**The number of layers at which Tl2O (R-3m) reaches the wanted band gap**

I looked for the number of layers at which Tl2O (R-3m) has a band gap of 1.04 eV, within 0.01 eV. The runs used r2SCAN+D3(BJ) in VASP. The calculations can only be done at 1, 2, 3 and 4 layers, so those are the values to pick from.

The starting point was 2 layers, which gave 1.14 eV. That is too high. One run doesn't tell which way to go, so I ran a second one at 1 layer. It gave 1.22 eV. The last step moved away from the target. Next was 3 layers, in the other direction. That gave 1.04 eV. This lies within the tolerance of the target. The search took three runs.